The pressure at which GaAlSb2 (P-4m2) reaches the wanted band gap

We looked for the pressure that brings the band gap of GaAlSb2 (P-4m2) to 0.930 eV, with a tolerance of 0.010 eV, using HSE06@PBE in GPAW. The geometries were relaxed first, using PBE, and then kept fixed for these calculations. Our choice was restricted to the settings we could actually run, which were 0, 1, 2 and 4 GPa.

The first run, at 0 GPa, gives 0.875 eV. The value from the first run, at the extreme setting, was too low. With only one direction left to go, we moved on to 1 GPa. This run gave 0.931 eV. This meets the target of 0.930 eV within the tolerance, which ends the search.